Finding the pressure that gives GaN (zinc blende) a chosen maximum zone-centre phonon frequency without LO shift

The task here is to find the pressure that brings the maximum zone-centre phonon frequency without LO shift of GaN (zinc blende) to 520 cm⁻¹, with a tolerance of 1 cm⁻¹. The answer comes from calculations with PET-OMat-S using UPET. Calculations are available only at the following settings: 0, 1.5, 3 and 4.5 GPa.

Our starting point is 0 GPa, which gives 513 cm⁻¹.

Since the first run already sat at one end of the range of settings and its value was too low, the remaining candidates all lie on one side of it. Of these, 3 GPa comes next, and it gives 526 cm⁻¹.

A linear estimate from the last two runs puts the target at about 1.6 GPa. The nearest setting we can use is 1.5 GPa, and it gives 520 cm⁻¹.

The search therefore ends after three runs, since the result is within the tolerance.